# Locating the biaxial strain in the (0001) plane at which Hf5NbN6 (P-3m1) attains a required density

We sought the biaxial strain in the (0001) plane at which the density of Hf5NbN6 (P-3m1) reaches 12.89 g/cm³, within 0.01 g/cm³, using PBE calculations in VASP. Runs are available at -1, -0.5, 0, +0.5 and +1 % and at no other settings.

We began at 0 %, which yields 12.85 g/cm³.

The value obtained so far is too low. Since stretching a crystal usually lowers its density, the next run was made at -0.5 %, which gives 12.92 g/cm³. Settings -0.5 % and 0 % are adjacent among those available, and the target of 12.89 g/cm³ lies between their results, yet neither result falls within the tolerance. The closer of the two is -0.5 %, with 12.92 g/cm³. A linear interpolation between the two results reaches the target at about -0.29 %.